## Tuning the Young's modulus of CaS (rock salt): a search over share of S replaced by Te

Runs with PBEsol in Quantum ESPRESSO are used to determine the share of S replaced by Te at which CaS (rock salt) has a Young's modulus of 63.4 GPa, within 2.0 GPa. Runs can be carried out at 0, 25, 50 and 100 %, and nowhere in between.

The search begins at 25 %, which gives 87.9 GPa. As the result is too high and the direction is not yet known, a further run is made at 0 %. This gives 103.0 GPa. On a linear estimate from the two latest runs, the target lies near 66 %. The nearest setting is 50 %, giving 77.2 GPa. The last two runs, joined by a straight line, reach the target at approximately 77 %. The next run is therefore at 100 %, which gives 63.5 GPa. This meets the target within the tolerance, so the search is complete after four runs.